## Which of the films that contain antimony has the wanted work function

We look for a crystal among 12 films that contain antimony with a work function of 4.00 eV. A deviation of up to 0.05 eV is accepted. Each candidate is calculated separately with the unnamed code at the PBEsol level. Earlier calculations give the mean nearest-neighbour distance of each candidate. The table below lists them.

```
candidate           crystal structure    film  mean nearest-neighbour distance (Å)
Al4SbP3(11-20)                    R3m   6.0 Å                                2.381
AlSb(100)                        Cmcm   8.2 Å                                2.745
Ga2SbAs(11-20)                    R3m   6.2 Å                                2.497
GeSb2Te4(10-11)                  R-3m   7.6 Å                                2.816
CaSb2(100)                       Cmcm   6.8 Å                                3.062
Ba2SrPt3Sb3(10-10)                R32   9.1 Å                                2.777
CoSbS(100)                     Pmn2_1   9.0 Å                                2.232
BeSnSb2(110)                    I-42d  19.2 Å                                2.523
Ti5AlSb2(101)                  I4/mcm   4.6 Å                                2.681
YPtSb(110)               half-Heusler  11.5 Å                                2.753
Ni3Sn2Sb2(001)                   C2/m  10.2 Å                                2.542
ZnSnSbAs(11-20)                   R3m   6.4 Å                                2.547
```

Among films that contain antimony, a larger mean nearest-neighbour distance mostly goes with a smaller work function. This comes from earlier results. It helps us pick the next candidate.

Candidate 1 is Ba2SrPt3Sb3(10-10). It gives 3.44 eV. The result is below the target. The next candidate should have a smaller mean nearest-neighbour distance. We take ZnSnSbAs(11-20), whose mean nearest-neighbour distance is 2.547 Å, and get 4.89 eV. The last two results suggest, by a straight line, a mean nearest-neighbour distance of about 2.688 Å. Among those left, Ti5AlSb2(101) is nearest with 2.681 Å. It yields 4.01 eV. The result is close enough to the target. So this crystal is the one we wanted.